# Selecting among films that contain phosphorus by ionisation energy

Using r2SCAN in GPAW 26.7.0, we calculate the ionisation energy of 12 films that contain phosphorus one by one until a value of 4.327 eV, within 0.070 eV, is found. The following table lists the band gap of the candidates, taken from earlier calculations.

```
candidate        crystal structure    film  band gap (eV)
BPS4(100)                      I-4  13.2 Å           2.40
InBP2(11-20)                   R3m   5.4 Å           0.24
Ag3PS4(100)                 Pmn2_1  11.3 Å           2.14
Al2SbP(11-20)                  R3m  12.4 Å           0.93
Al2PN(11-20)                   R3m   8.7 Å           1.14
GaP(0001)                     R-3m   6.4 Å           2.22
BiPO4(001)                    Cmcm  14.4 Å           4.38
HgP4(010)                   P2_1/c  13.0 Å           0.69
Al5AsP4(100)                  Imm2   7.8 Å           1.75
Al6SbAs3P2(010)                 Cm   6.1 Å           1.19
Ag3PSe4(100)                Pmn2_1  11.8 Å           1.22
Ca2PI(11-20)                  R-3m   4.3 Å           1.98
```

The choice of candidates follows a trend from earlier results for films that contain phosphorus: a larger band gap mostly comes with a higher ionisation energy.

1. The first candidate is BPS4(100), with a calculated ionisation energy of 5.796 eV.
2. This is above the target, so a crystal with a smaller band gap is next: Al2SbP(11-20), with 0.93 eV. It gives 5.128 eV.
3. The value is too high. We therefore turn to InBP2(11-20), whose band gap is smaller at 0.24 eV, and obtain 4.301 eV.

With a result matching 4.327 eV, this crystal is the one sought, identified after three runs.